Calculations with GPAW 26.7.0 at the HSE06@PBE level are applied to 10 crystals that contain caesium, one at a time, to find a crystal whose band gap is 3.4 eV within 0.1 eV. The structures had been optimised beforehand with LDA, a different method from that of the present calculations. For all candidates the mean atomic mass is available in advance, as the following table shows.

```
candidate             structure  mean atomic mass (u)
Cs2ZnPbBr6                 Pmm2                101.78
Cs2RbTaSe8                I-42m                 97.00
Cs2CdPbBr6                 Pmm2                106.49
Cs2Nb2I3Br3                Amm2                107.20
CsHgSbSe2S               Cmc2_1                107.54
CsNa5S6                    Amm2                 36.69
Cs2Pb2Br3Cl3                 Cm                102.63
CsPbF3         cubic perovskite                 79.42
CsK2Cl3                    C2/m                 52.91
Cs2Cd2Sb2SeS5                Cm                 81.12
```

Earlier results for crystals that contain caesium show that those with a higher mean atomic mass mostly have a smaller band gap, and this trend guided the choice of candidates. Cs2ZnPbBr6 is taken as the first candidate and yields 2.4 eV. The value lies below the target, which points to a candidate whose mean atomic mass is lower. For Cs2Cd2Sb2SeS5, with 81.12 u, the result is 1.8 eV. That Cs2Cd2Sb2SeS5 moves the result away from the target shows the limits of the rule of thumb, since the mean atomic mass is not all that counts. Since the target is undershot, the next candidate is CsK2Cl3, whose mean atomic mass is lower at 52.91 u, and it returns 6.5 eV. Drawing a straight line through the two most recent results places the target at a mean atomic mass of roughly 71.52 u, which leads to CsPbF3 (79.42 u) and a result of 3.3 eV. The crystal thus satisfies the requirement, and the search concluded after four runs.